Choice of the pressure for a prescribed mean nearest-neighbour distance of PtTeSe (P3m1)

We determine the pressure at which the mean nearest-neighbour distance of PtTeSe (P3m1) reaches 2.604 Å within 0.001 Å, using PBE+D3(BJ) calculations in VASP. Calculations are available only at the following settings: 0, 0.5, 1, 1.5 and 2 GPa.

An initial run at 0 GPa gives 2.610 Å.

The result so far is too high. Given that pressure usually brings the atoms closer together, 1 GPa is chosen next and yields 2.605 Å. This lies within the tolerance, and the search ends.